The aim is to find which of 13 crystals of space group Imm2 has a density of 3.997 g/cm³, within 0.400 g/cm³. The density is calculated for one candidate at a time, with PBE in GPAW 26.7.0.

The table below gives the known mean atomic mass for every candidate.

```
candidate   mean atomic mass (u)
HfTi2GeO8                  39.57
GaIn2Sb2As                102.97
TaNbWC3                    82.29
NaLiSi2                    21.52
NaLiGe2                    43.80
Nb2GeSe                    84.35
TiTa3NbC5                  74.37
ZrHfNb3CN4                 61.65
Al2InSb2As                 81.20
NaLiC2                     13.49
Si3GeSn2                   65.72
NbVO4                      34.64
SrGa2Sn2                   92.90
```

Within crystals of space group Imm2, earlier results show a trend. Those whose mean atomic mass is higher mostly have a density that is higher. This trend guides which candidate is taken next.

The first candidate is NaLiSi2. Its density comes out as 1.347 g/cm³.

Being below the target, this calls for a candidate with a higher mean atomic mass. NaLiGe2, at 43.80 u, gives 2.661 g/cm³.

Line through the last two results: mean atomic mass ≈ 66.45 u. Nearest candidate left is Si3GeSn2 at 65.72 u. It gives 4.233 g/cm³.

The target was 3.997 g/cm³, and this result lies within the tolerance. This crystal is therefore the one that was sought.